Finding the share of Zn replaced by Mg that gives ZnAu (CsCl type) a chosen lattice parameter a

This example asks at which share of Zn replaced by Mg the lattice parameter a of ZnAu (CsCl type) equals 4.6132 Å, to within 0.0080 Å. We answer it by calculations in SevenNet 0.13.0 with SevenNet-l3i5. Calculations are available only at the following settings: 0, 33.3, 66.7 and 100 %.

The search begins at 0 %, where the result is 4.5144 Å. Since the first run already sat at one end of the range of settings and its value was too low, the remaining candidates all lie on one side of it. Of these, 66.7 % comes next, and it gives 4.6162 Å. The result lies within the tolerance, so no further runs are needed.